**Adjustment of the mean nearest-neighbour distance of ZnS (wurtzite) by variation of biaxial strain in the (0001) plane**

Calculations with PBEsol in Quantum ESPRESSO were used to establish at which biaxial strain in the (0001) plane the mean nearest-neighbour distance of ZnS (wurtzite) comes to 2.329 Å, with a tolerance of 0.001 Å. Only the settings 0, +1, +2 and +3 % can be used for the runs.

The first setting tested was 0 %, giving 2.317 Å. As the result is too low and stretching a crystal usually moves its atoms apart, the search was moved accordingly. With +1 %, 2.325 Å was obtained. The step was too small. A run further along, at +2 %, resulted in 2.329 Å. This lies within the tolerance, and the search was completed.